Density among crystals that contain silver

The question addressed here is which of 13 crystals that contain silver has a density of 4.180 g/cm³, within 0.300 g/cm³. The density is calculated for one candidate at a time with PBE in GPAW.

For all candidates, the mean atomic mass is available beforehand and appears in the table that follows.

| candidate | structure | mean atomic mass (u) |
|---|---|---|
| BaAg2Se2 | P-3m1 | 102.2 |
| Cu5AgSn2 | Amm2 | 82.9 |
| KAgBr2 | P-3m1 | 76.7 |
| InAgSn | half-Heusler | 113.8 |
| Sc2AgS4 | I4/mmm | 46.6 |
| LiAgCl2 | P4/mmm | 46.4 |
| AgPd2Sn | F-43m | 109.9 |
| RbAgCl2 | P-3m1 | 66.1 |
| InAgAu3 | P3m1 | 162.7 |
| AgBr | rock salt | 93.9 |
| Rb2AgBiCl6 | P4/mmm | 70.0 |
| NiAgAu2Sn2 | Cmcm | 133.0 |
| Ag6CS | P-6m2 | 86.4 |

Prior results for crystals that contain silver suggest that the density is mostly higher where the mean atomic mass is higher, and the search makes use of this relation.

The initial candidate, AgBr, gives a value of 6.249 g/cm³. Since the value exceeds the target, the search turns to a crystal with a lower mean atomic mass, namely Rb2AgBiCl6 (70.0 u). The result is 3.474 g/cm³. The last two results, taken along a straight line, suggest a mean atomic mass near 76.1 u. Among those not yet calculated, KAgBr2 comes closest at 76.7 u. Its result is 4.181 g/cm³. The value lies within the tolerance of the target, and the crystal sought has been identified after three runs.